**Search over thickness of a hydrogen-capped film with (111) faces for a set ionisation energy in Si (diamond)**

Calculations with PBE, run in GPAW, are used to find the thickness of a hydrogen-capped film with (111) faces at which Si (diamond) has an ionisation energy of 4.787 eV to within 0.005 eV. Only the following settings can be calculated: 9.5, 12.6, 15.8 and 18.9 Å.

The search starts at 15.8 Å, which gives 4.751 eV. Too low, but a single run cannot show which way to go. A second run at 9.5 Å gives 4.838 eV. Since the results at 9.5 Å and 15.8 Å bracket the target, 12.6 Å is tried next and gives 4.784 eV. That meets the target of 4.787 eV within the tolerance, and the search stops after three runs.